For TiSn3Se4S4 (P3m1), we look for the biaxial strain in the (0001) plane that brings the mean nearest-neighbour distance to 2.595 Å, allowing a deviation of 0.001 Å, and we do so by running PBE+D3(BJ) calculations in VASP. We should keep in mind that runs are possible only at -1.5, -0.75, 0, +0.75 and +1.5 %.

Starting at 0 %, we obtain 2.602 Å. So far the result is too high. Physics tells us that stretching a crystal usually moves its atoms apart, and following that hint we move to -0.75 %, where the value comes out at 2.595 Å. This meets the target of 2.595 Å within the tolerance, which brings the search to an end.